## Screening crystals of space group I-4 by longitudinal speed of sound

The search covers 10 crystals of space group I-4. The goal is a longitudinal speed of sound of 3.5 km/s, within 0.3 km/s. Each candidate is calculated in turn with SevenNet-l3i5 in SevenNet.

The volume per atom of each candidate is known from earlier calculations. The table lists it.

| candidate | volume per atom (Å³) |
|---|---|
| Si4SnC5 | 11.474 |
| BaSrTiSnO6 | 13.476 |
| YNbGe2O8 | 11.005 |
| Si4PbC5 | 11.699 |
| Si4GeC5 | 10.860 |
| MgBeGe2As4 | 22.910 |
| GeCO4 | 11.446 |
| AlTlCdTe4 | 35.712 |
| InAg2BS4 | 20.827 |
| ZnHg4Te4Se | 34.099 |

Among crystals of space group I-4, those with a larger volume per atom mostly have a lower longitudinal speed of sound. Earlier results show this. The search uses it. The search starts with Si4SnC5. The result is 9.2 km/s. The value is too high. So the next pick is AlTlCdTe4, whose volume per atom is larger, at 35.712 Å³. It gives 2.6 km/s. By a straight line through the last two results, the target lies near a volume per atom of 32.407 Å³. ZnHg4Te4Se comes closest among the rest (34.099 Å³) and gives 2.8 km/s. Since this falls short of the target, the search moves to a smaller volume per atom. MgBeGe2As4 has 22.910 Å³ and gives 4.4 km/s. The search ends without a match. The results so far and the rule behind the search put the wanted volume per atom between 22.910 Å³ and 34.099 Å³. No untried candidate falls in that range. The closest result was for ZnHg4Te4Se, at 2.8 km/s.